**Screening films with (001) faces that contain oxygen by electron affinity**

We search 11 films with (001) faces that contain oxygen for an electron affinity of 4.7 eV, with a tolerance of 0.2 eV, calculating one candidate at a time with RPBE in VASP. The crystal structures had been relaxed with PBEsol before these calculations were carried out.

Earlier calculations have already provided the band gap for all the candidates, which are listed here.

| candidate | crystal structure | film | band gap (eV) |
|---|---|---|---|
| GaInO3(001) | C2/m | 11.8 Å | 0.7 |
| Ti5S2O8(001) | – | 12 Å, S at the surface | 1.0 |
| Zr2Hf3O10(001) | – | 8 Å, Zr at the surface | 3.0 |
| Sc2TaNbO8(001) | Immm | 10.3 Å | 2.1 |
| TiGe2O6(001) | C2 | 5.8 Å | 2.5 |
| HfO2(001) | – | 8 Å, Hf at the surface | 3.2 |
| Ti5Se2O8(001) | – | 12 Å, Se at the surface | 0.5 |
| Al4SiO8(001) | C2/m | 7.4 Å | 2.5 |
| Hf3W2O10(001) | – | 8 Å, W at the surface | 0.3 |
| SnO2(001) | Pa-3 | 7.7 Å | 0.8 |
| SiGeO4(001) | P2_1 | 14.0 Å | 2.8 |

For films with (001) faces that contain oxygen, previous calculations suggest that as the band gap rises, the electron affinity tends to fall. We choose the next candidate on that basis.

1. For HfO2(001), the first candidate, the calculated electron affinity is 1.9 eV.
2. To bring the value up, we pick a crystal with a smaller band gap: Ti5S2O8(001), at 1.0 eV. This gives 5.8 eV.
3. To bring the value down, we pick a crystal with a larger band gap: TiGe2O6(001), at 2.5 eV. This gives 4.6 eV.

This crystal meets the requirement, so no further candidates need to be checked.